Finding the right volume per atom for a chosen pressure in HfN (zinc blende)

At which volume per atom does the pressure of HfN (zinc blende) reach 11 GPa, within 1 GPa? Calculations with PBE0 in the unnamed plane-wave code can answer this. Runs were possible at a fixed set of settings only. These were 13.906, 14.793, 15.089 and 15.385 Å³.

A first calculation at 15.385 Å³ gives -9 GPa.
The search tries 15.089 Å³ next and gets -6 GPa. The reason for this choice is simple. The value was too low, and a smaller volume means a higher pressure.
The change helped but fell short. A run further along, at 13.906 Å³, gives 12 GPa.
That meets the target of 11 GPa. The answer is 13.906 Å³, with 12 GPa, found after three runs.
An interpolation between the runs puts the exact value of 11 GPa at about 13.972 Å³.